## Finding the share of Si replaced by C that sets the Young's modulus of Si3Ge5 (P-43m)

For Si3Ge5 (P-43m), we search for the share of Si replaced by C that gives a Young's modulus of 162.9 GPa within 5.0 GPa. The runs use PBE in GPAW 26.7.0. Calculations are available only at 0, 33.3, 66.7 and 100 %.

A first run at 33.3 % yields 135.7 GPa. This falls short of the target. A single run gives no direction. At 0 %, the result is 127.2 GPa.

The direction was wrong. So we turn back and run at 66.7 %. It gives 163.4 GPa. It matches the target of 162.9 GPa within the tolerance. No further runs are needed. An interpolation between the runs places exactly 162.9 GPa at about 66.1 %.